Effect of biaxial strain in the (100) plane on the mean nearest-neighbour distance of Ti6CN5 (C2/m)

We want the biaxial strain in the (100) plane at which Ti6CN5 (C2/m) has a mean nearest-neighbour distance of 2.122 Å, to within 0.001 Å. The runs below use r2SCAN in VASP. Keep in mind that the calculations are available at 0, +0.75, +1.5 and +2.25 % and at no other settings.

We start at +1.5 %. This gives 2.116 Å. At this point the result is too low. It is known that stretching a crystal usually moves its atoms apart. Following that, the next run uses +2.25 %, and the value there is 2.122 Å. This falls inside the tolerance, so no further runs are needed. In total the search took two runs.